At which strain along [1-100] under uniaxial stress does the volume per atom of GaInCu2O4 (P-3m1) reach 12.170 Å³, within 0.010 Å³? PBEsol calculations in VASP answer this. The entries for this crystal cover -2.4, -1.2, 0, +1.2 and +2.4 % and no other settings.

A first calculation at 0 % yields 12.301 Å³. The current result is too high, and stretching a crystal usually gives it more volume. The search therefore moves to -1.2 %. This gives 12.234 Å³.

A straight line through the last two runs reaches the target at about -2.3 %. The nearest available setting, -2.4 %, gives 12.167 Å³. This satisfies the tolerance. No more settings are tried.